### Finding the biaxial strain in the (001) plane that gives Si6SnC7 (I-4m2) its wanted in-plane stress

For Si6SnC7 (I-4m2), we search for the biaxial strain in the (001) plane that yields an in-plane stress of −3.68 GPa within 0.80 GPa, running PBE calculations in VASP 6.6.1. Runs are available at -2, -1, +1 and +2 % and at no other settings.

The first run, at +1 %, gives 3.74 GPa.
The value so far is too high. Since more stretching needs more tensile stress, the search moves to −2 %, which gives −8.32 GPa.
The linear estimate from the last two runs points to about −0.8 %. We run the nearest available setting, −1 %, and obtain −4.01 GPa.
This meets the target of −3.68 GPa within the tolerance, so no further runs are needed.